Among 9 crystals that contain silicon, we look for one with a band gap of 1.566 eV within 0.100 eV. LDA calculations in GPAW 26.7.0 with local orbitals handle one candidate after the other. The crystal structures come from an earlier relaxation with PBEsol. Each candidate comes with a known mean atomic mass, listed below.

| candidate | structure | mean atomic mass (u) |
|---|---|---|
| SnSiO4 | Cmmm | 35 |
| SiC | zinc blende | 20 |
| MgAg2SiS4 | I-4 | 50 |
| SiSn | zinc blende | 73 |
| ScAuSi | half-Heusler | 90 |
| In2Si2O7 | C2/m | 36 |
| ZrHfSi2O8 | I-4m2 | 38 |
| Si2SnO6 | C222 | 30 |
| TiCoIrSi2 | Cmme | 71 |

Earlier results for crystals that contain silicon show that those with a higher mean atomic mass mostly have a smaller band gap. This guides the choice among the candidates.

The first candidate is Si2SnO6, with a band gap of 3.200 eV. That is too high, so the next candidate has a higher mean atomic mass: MgAg2SiS4, at 50 u. It gives 1.581 eV. The result falls within the tolerance of the target, so this crystal is the one sought, found after two runs.